Here we look for a crystal with a formation energy of -0.844 eV/atom, within 0.100 eV/atom, among 14 crystals of four elements. One candidate at a time is calculated with MACE-MPA-0 using MACE.

The table below collects the volume per atom for all candidates, known from earlier calculations.

```
candidate    structure  volume per atom (Å³)
AlIn2AsP2        I-4m2                 25.32
YGeSbS4          I-4m2                 23.67
HfTi2NbO8         C2/m                 11.68
Ni3PdPt4Si8         Pm                 14.07
NaLaZr2O6           Cm                 14.60
SrCaSn2O6         Amm2                 13.81
TaPb2BiO6         Amm2                 17.57
CuAgPdSn         F-43m                 16.81
ScAlGa2O6           P1                 11.17
YCd4SbO4        P4/mmm                 18.71
BaSrGe2S6        P-6m2                 23.70
Lu2CoIrC2         Pmmm                 14.91
Mg2TiGeO6           R3                 10.36
LuTa2AlO8           P2                 11.55
```

Among crystals of four elements, those with a larger volume per atom have mostly shown a higher formation energy in earlier results. That rule guides the choice here. To start, we calculate YCd4SbO4 and obtain -1.325 eV/atom. This is too low, so a crystal with a larger volume per atom is taken next: YGeSbS4, with 23.67 Å³. It gives -0.807 eV/atom. This is the crystal we were looking for, so the search is finished.